**Finding the biaxial strain in the (0001) plane that gives WMoS4 (R3m) a set effective hole mass**

The task was to find the biaxial strain in the (0001) plane that brought the effective hole mass of WMoS4 (R3m) to 0.74 mₑ, within 0.02 mₑ. Calculations were done with LDA in SIESTA. The geometries used here came from an earlier relaxation with PBE+D3(BJ). The search was limited to the settings for which runs were possible, namely -2.4, -1.2, 0, +1.2 and +2.4 %.

We started at 0 %, which gave 0.64 mₑ. The result fell short of the target. To find the direction, a second run followed at −2.4 %, which gave 0.77 mₑ. With the target between the values at −2.4 % and 0 %, the next choice was −1.2 %. This gave 0.69 mₑ. The target of 0.74 mₑ fell between the results of two adjacent settings, −2.4 % and −1.2 %. Neither was within the tolerance, so the search found no setting. The closest result, 0.77 mₑ, came from −2.4 %. A linear estimate placed the target near −1.9 %.